### Finding the pressure that gives SiC (P6_3/mmc) a chosen mean nearest-neighbour distance

The mean nearest-neighbour distance of SiC (P6_3/mmc) is to be brought to 1.7829 Å, within 0.0008 Å, by choosing the pressure. rev-vdW-DF2 calculations in VASP 6.6.1 are used. Runs can be made at 0, 2, 4 and 8 GPa only.

A first calculation at 0 GPa yields 1.7879 Å. The last result was too high. In general, pressure usually brings the atoms closer together. This led to 4 GPa as the next setting, with a result of 1.7792 Å. The last two runs define a straight line. It meets the target at about 2.3 GPa. The next run is at 2 GPa, the nearest setting. The result is 1.7833 Å. The value is within the tolerance of the target, so the search stopped.